Here the biaxial strain in the (001) plane is varied until the calculated maximum zone-centre phonon frequency without LO shift of Ba2TiSnO6 (Fm-3m) lies within 4 cm⁻¹ of 758 cm⁻¹. All runs use PET-OMat-S in UPET 0.3.1. Calculations are limited to a fixed set of settings, namely -2.4, -1.2, 0, +1.2 and +2.4 %.

At 0 %, the starting point, the result is 709 cm⁻¹. As the result is too low and the direction of change is not yet known, the workflow tries +2.4 % next and obtains 687 cm⁻¹. The previous step went in the wrong direction, so the workflow turns to −1.2 %, on the opposite side, where it obtains 730 cm⁻¹. Drawing a straight line through the two most recent results puts the target near −3.5 %, so the next run uses the closest available setting, −2.4 %, and obtains 758 cm⁻¹. The result is within the tolerance, so the workflow accepts it and stops the search.

Taken together, the runs described in this section are summarised below in the order in which they were made.

```
strain (%)  max. phonon at Γ, no LO shift (cm⁻¹)
0                                            709
2.4                                          687
−1.2                                         730
−2.4                                         758
```